Search over share of Fe replaced by Mn for a target lattice parameter b in FeCoB (Fmmm)

Calculations with PET-OMat-S in UPET determine at which share of Fe replaced by Mn the lattice parameter b of FeCoB (Fmmm) comes to 7.0099 Å within 0.0008 Å. The available settings are limited to 0, 25, 50, 75 and 100 %.

The first run, at 0 %, gives 7.0318 Å. Because the first run already sits at the end of the available range and its result is too high, the search continues on the one remaining side with 50 %, which yields 7.0116 Å.

We extend the step to 100 %, since the last change is in the right direction but insufficient. The result is 7.0074 Å. From a straight line through the two most recent runs, the target lies at roughly 70 %. At 75 %, the closest available setting, we find 7.0095 Å. This value is within the tolerance, which ends the search.

All runs from the procedure above appear in the following table in the order we carried them out.

| share replaced (%) | b (Å) |
|---|---|
| 0 | 7.0318 |
| 50 | 7.0116 |
| 100 | 7.0074 |
| 75 | 7.0095 |